# Finding the biaxial strain in the (0001) plane that gives Si3Ge (R3m) a chosen mean nearest-neighbour distance

The biaxial strain in the (0001) plane is varied until the mean nearest-neighbour distance of Si3Ge (R3m), calculated with PBE in CP2K 2026.2, lies within 0.001 Å of 2.404 Å. Calculations are available only at 0, +1.5, +3 and +4.5 %.

The search starts at +3 %, which gives 2.401 Å.

The value so far is too low. Since stretching a crystal usually moves its atoms apart, the next setting is +4.5 %, which gives 2.403 Å. The search therefore ends, since the result is within the tolerance.